Calculations with PBEsol, run in VASP 6.6.1, are used to find the share of Sb replaced by As that brings the volume per atom of AlSb (zinc blende) to 24.54 Å³, allowing 0.30 Å³ either way. The choice is limited, as the calculations can be carried out only at 0, 25, 50, 75 and 100 %.

A first calculation at 25 % comes out at 27.63 Å³.

The result lies above the target. To learn which way to move, we need a second point, so the next run is at 75 %. It comes out at 24.44 Å³.

Close enough to the target of 24.54 Å³, that result ends the search.